The target is an in-plane stress of -1.78 GPa for AlGa4Sb2As3 (Cm), with a tolerance of 0.20 GPa. The setting varied is the biaxial strain in the (001) plane. Each run uses PBE in VASP. Calculations could be carried out at -1.6, -0.8, +0.8 and +1.6 % and at no other settings.

The first run, at +1.6 %, gives 1.60 GPa. The value obtained so far is too high. Since more stretching needs more tensile stress, the search moves to +0.8 %. This run gives 0.82 GPa. Fitting a straight line to the last two runs points to about -1.87 %. We take -1.6 % as the nearest option. The result is -1.79 GPa. The tolerance is met, and the search stops after three runs.